Search of crystals that contain nitrogen for a given band gap

Search across 16 crystals that contain nitrogen. Target band gap: 2.71 eV ± 0.10 eV. Each candidate is run with PBEsol+D3 in GPAW. The crystal structures used here had been relaxed with PBE.

Mean atomic mass is already known for all candidates:

<table>
<tr><th>candidate</th><th>mean atomic mass (u)</th></tr>
<tr><td>Ga2PN (P3m1)</td><td>46</td></tr>
<tr><td>Al2Ga2P3N (C2)</td><td>38</td></tr>
<tr><td>Mg2SiGeN4 (Pc)</td><td>26</td></tr>
<tr><td>BaNa2MgN2O8 (P-3)</td><td>26</td></tr>
<tr><td>MgSnN2 (P3m1)</td><td>43</td></tr>
<tr><td>Al2Ga2P3N (Cm)</td><td>38</td></tr>
<tr><td>GaInAsN (Pmm2)</td><td>68</td></tr>
<tr><td>GaAlN2 (Pmn2_1)</td><td>31</td></tr>
<tr><td>MgZnSi2N4 (Pc)</td><td>25</td></tr>
<tr><td>Ge2SnN4 (Cc)</td><td>46</td></tr>
<tr><td>Al2InN3 (P-3m1)</td><td>35</td></tr>
<tr><td>Al2Ga2P3N (Pm)</td><td>38</td></tr>
<tr><td>BaZnNF (P4/nmm)</td><td>59</td></tr>
<tr><td>Cu2NF (P-4m2)</td><td>40</td></tr>
<tr><td>In8AsN7 (Cm)</td><td>68</td></tr>
<tr><td>MgZnSiGeN4 (P1)</td><td>31</td></tr>
</table>

Earlier results for crystals that contain nitrogen show that a higher mean atomic mass mostly comes with a smaller band gap. This guides the choice of candidate.

Run 1, BaNa2MgN2O8: 4.27 eV. This is too high, so a crystal with a higher mean atomic mass comes next: Cu2NF, whose mean atomic mass is 40 u. It gives 0.00 eV. Result too low. Next candidate GaAlN2, mean atomic mass 31 u, lower than before. Result 2.78 eV. Match found after three runs: this is the crystal that was sought.